I want to know at which strain along [0001] under uniaxial stress the band gap of AlFeBi2O6 (R3) comes to 0.853 eV, within 0.008 eV. To find out, I run PBEsol calculations in GPAW 26.7.0. The settings at which I am able to carry out runs are -3, -1.5, 0, +1.5 and +3 %.

I start with a run at −3 % and obtain 0.699 eV. Since I began at an extreme setting and the value was too low, every remaining candidate lies on one side of it. I therefore move to −1.5 % and obtain 0.763 eV. From the last two runs, a straight line suggests about +0.6 %. I take 0 %, the nearest available setting, which gives 0.820 eV. The linear estimate from the last two runs puts the target at about +0.9 %. The nearest setting I can use is +1.5 %, and there I get 0.856 eV. This result lies within the tolerance of the target value, so no further run is needed.

The table below lists all the runs I have just described, in the order in which I made them.

```
strain (%)  band gap (eV)
−3                  0.699
−1.5                0.763
0                   0.820
1.5                 0.856
```